The task was to find the biaxial strain in the (100) plane at which the strain normal to the plane of ZrTiO4 (Cmmm) reached -0.4 %, within 0.1 %. This was determined with PBEsol calculations in VASP. No runs could be made outside the settings -1.6, -0.8, +0.8 and +1.6 %.

At -0.8 %, the initial run yielded 0.4 %. The last result was too high. The next setting, +1.6 %, was chosen on the side indicated by the fact that a crystal that is stretched in a plane usually gets thinner across it. It gave -0.8 %. By linear estimate from the two latest runs, the target lay near +0.80 %. The next run used +0.8 % and gave -0.4 %. This satisfied the target value, -0.4 %, within the tolerance. The search was stopped after three runs.

All runs from the steps above were collected in the table below, earliest first.

```
strain (%)  normal strain (%)
-0.8                      0.4
1.6                      -0.8
0.8                      -0.4
```